We want the biaxial strain in the (001) plane at which CdSb (Pbca) has a mean nearest-neighbour distance of 2.8624 Å, give or take 0.0006 Å. The runs below use PBE in the unnamed plane-wave code. For this one, runs can be done at 0, +0.5, +1 and +1.5 % and nowhere in between.

Starting at +0.5 %, the run gives 2.8583 Å. The value so far is too low. Since stretching a crystal usually moves its atoms apart, the next setting to try is +1.5 %, and that gives 2.8662 Å.

A linear estimate from the last two runs says about +1.02 %. So the next run is at +1 %, the nearest available, giving 2.8623 Å. So +1 % does it, with 2.8623 Å. That took three runs in total.